This section describes a search: at which biaxial strain in the (100) plane does the density of CoSbS (Pmn2_1) come to 6.939 g/cm³, within 0.010 g/cm³? The calculations were done with PET-OMat-S, using UPET. For this question the available settings are -3, -2, -1 and 0 %. Intermediate values cannot be run.

The search begins at 0 %, with a result of 6.846 g/cm³.

The result so far is too low, and stretching a crystal usually lowers its density. On that basis the search continues with -2 %, which returns 7.022 g/cm³.

Drawing a straight line through the last two results, we expect the target at about -1.1 %. The nearest setting we can use is -1 %, and it gives 6.935 g/cm³.

The result lies within the tolerance, which completes the search after three runs.